Calculations with MACE-MPA-0 in MACE 0.3.16 were used to establish at which biaxial strain in the (010) plane the density of VMn3O8 (Pmmm) comes to 4.65 g/cm³, with a tolerance of 0.01 g/cm³. Calculations are available only at 0, +0.5, +1 and +1.5 %.

The first setting tested was 0 %, giving 4.73 g/cm³.

It is known that stretching a crystal usually lowers its density. Because the current value is too high, +0.5 % was chosen next, and it yielded 4.69 g/cm³.

Joining the last two results by a straight line puts the target at roughly +1.00 %. At +1 %, the nearest available setting, the result was 4.65 g/cm³.

This lies within the tolerance, and the search was completed.